**Finding the pressure that gives HfNb4N5 (Immm) a chosen lattice parameter c**

What pressure gives HfNb4N5 (Immm) a lattice parameter c of 15.5588 Å, within 0.0100 Å? PBEsol calculations in Quantum ESPRESSO provide the answer. The choice is limited to 0, 5, 10 and 15 GPa, since runs are possible only there.

A first run at 0 GPa yields 15.8297 Å.

The value so far is too high. Since pressure usually shortens the lattice parameters, the next setting is 5 GPa, which gives 15.7332 Å.

A linear estimate from the last two runs puts the target near 14.0 GPa. The closest available setting is 15 GPa, which gives 15.5597 Å.

That is close enough to 15.5588 Å. The search needed three runs in all.